Crystals of two elements: picking one by its volume per atom

Out of 13 crystals of two elements, we look for one with a volume per atom of 13.1 Å³, within 0.8 Å³, and compute the volume per atom one candidate at a time with PBEsol in the unnamed plane-wave code.

Here is the mean atomic mass for all the candidates, known before we begin:

| candidate | structure | mean atomic mass (u) |
|---|---|---|
| BeC2 | I4/mmm | 11.01 |
| Tl5Te3 | I4/mcm | 175.59 |
| CdF2 | I4/mmm | 50.14 |
| CsCl | CsCl type | 84.18 |
| MnRh | CsCl type | 78.92 |
| TaAs | WC type | 127.94 |
| NbP | I4_1md | 61.94 |
| SiC3 | Cm | 16.03 |
| HfOs | CsCl type | 184.36 |
| Ti4O3 | I4/mmm | 34.21 |
| MnSb | zinc blende | 88.35 |
| PtAs2 | Pa-3 | 114.97 |
| TiO2 | Pbcn | 26.62 |

For crystals of two elements, earlier results tell us something useful: when the mean atomic mass is higher, the volume per atom is mostly larger too. So we let the mean atomic mass steer the search.

First up is Tl5Te3. It comes out at 30.6 Å³. Too high. We move to a lower mean atomic mass and take NbP, whose mean atomic mass is 61.94 u. It gives 15.9 Å³. If we draw a straight line through the last two points, the target sits near a mean atomic mass of 40.29 u. The closest remaining candidate is Ti4O3, at 34.21 u, and it gives 10.4 Å³. A straight line through the last two results aims at a mean atomic mass near 47.82 u. So we run CdF2, whose mean atomic mass of 50.14 u is the closest left, and get 13.0 Å³. This crystal meets 13.1 Å³, and we need to look no further.